**Search over pressure for a target density of TaNb3N4 (C2/m)**

I wanted to find the pressure at which the density of TaNb3N4 (C2/m) reaches 9.756 g/cm³, within 0.020 g/cm³, using MACE-MPA-0 calculations in MACE. In this setup, runs are possible only at 0, 2.5, 5 and 10 GPa.

Starting point: 2.5 GPa, result 9.676 g/cm³. The value so far is too low. Since pressure raises the density, I moved to 10 GPa, which gave 9.920 g/cm³. The linear estimate from the two latest runs is 5.0 GPa. Taking the nearest setting, 5 GPa, I obtained 9.759 g/cm³. The result lies within the tolerance of the target, so no further runs are needed.